The task is to find the pressure at which the mean nearest-neighbour distance of Au (fcc) reaches 2.83 Å, within 0.01 Å. We answer it with PBEsol calculations in Quantum ESPRESSO 7.5. Here the available settings are 0, 3, 6 and 12 GPa, and results exist for no others.

The first run, at 0 GPa, gives 2.88 Å. The result up to now is too high. It is known that pressure usually brings the atoms closer together, so the setting should be changed in that sense, and we therefore try 6 GPa, obtaining 2.86 Å. The linear estimate from the last two runs is about 15.0 GPa, so the next run is at the nearest available setting, 12 GPa. It gives 2.83 Å. This meets the target of 2.83 Å within the tolerance, which ends the search.